### Ga7Te10 (R32): locating a target effective electron mass as a function of pressure

For Ga7Te10 (R32), the pressure yielding an effective electron mass of 0.328 mₑ to within 0.010 mₑ is sought. r2SCAN calculations with VASP 6.6.1 are used for this purpose. Only the settings 0, 4, 6 and 8 GPa were accessible to the calculations.

The first run, at 4 GPa, gives 0.373 mₑ. This exceeds the target, and with only one run available the direction of change is unknown. A run at 6 GPa gives 0.333 mₑ. This result is within the tolerance, so the search was concluded.